Target: mean nearest-neighbour distance of ZnNiSn2 (P-3m1) equal to 2.510 Å (tolerance 0.003 Å). Varied: pressure. Method: PBEsol, VASP 6.6.1. No runs are provided outside the set 0, 2.5, 5 and 7.5 GPa.

At 0 GPa, the first calculation yields 2.554 Å. The current value is too high. Since pressure usually brings the atoms closer together, the next setting is 5 GPa, which gives 2.517 Å. The change was in the right direction but short of the target. At 7.5 GPa, the result is 2.501 Å. The target 2.510 Å is bracketed but not met. The results for 5 GPa and 7.5 GPa, two neighbouring settings, both miss the tolerance. 5 GPa is the closer of the two, with 2.517 Å. A linear fit through both results meets 2.510 Å at about 6.1 GPa.